Among 11 crystals that contain sulfur, one with a maximum zone-centre phonon frequency without LO shift of 325.41 cm⁻¹, within 40.00 cm⁻¹, was sought. Each candidate was calculated in turn with rev-vdW-DF2 in VASP.

For each candidate the mean nearest-neighbour distance was known from earlier calculations, as listed in the following table.

```
candidate            mean nearest-neighbour distance (Å)
MoSnS4 (P-6m2)                                    2.5118
VWS4 (P-6m2)                                      2.3834
WMoTe2S2 (P-6m2)                                  2.5830
HfPtSe2S2 (Pm)                                    2.4880
Li2C2SN2O (Pm)                                    1.4511
Sn2H2S (C2/m)                                     2.1073
SnS2 (P6_3mc)                                     2.5939
ReTeS (P6_3mc)                                    2.5115
Mg2Sc2Te2S3 (P-3m1)                               2.5561
MoTeS (R3m)                                       2.5295
CdSnS2 (P4mm)                                     2.6448
```

Previous results for crystals that contain sulfur indicated that the maximum zone-centre phonon frequency without LO shift mostly fell as the mean nearest-neighbour distance rose, those with a larger mean nearest-neighbour distance having a lower maximum zone-centre phonon frequency without LO shift. The search followed this.

MoSnS4 came first and gave a maximum zone-centre phonon frequency without LO shift of 418.64 cm⁻¹. The value was above the target. A larger mean nearest-neighbour distance was needed, and Mg2Sc2Te2S3, at 2.5561 Å, gave 457.93 cm⁻¹. With Mg2Sc2Te2S3, the result moved away from the target despite its mean nearest-neighbour distance. The rule of thumb did not hold here, and the search went on. Since the value exceeded the target, SnS2, with its larger mean nearest-neighbour distance of 2.5939 Å, was taken next, giving 344.00 cm⁻¹. This crystal met the target within the tolerance, so the search ended here.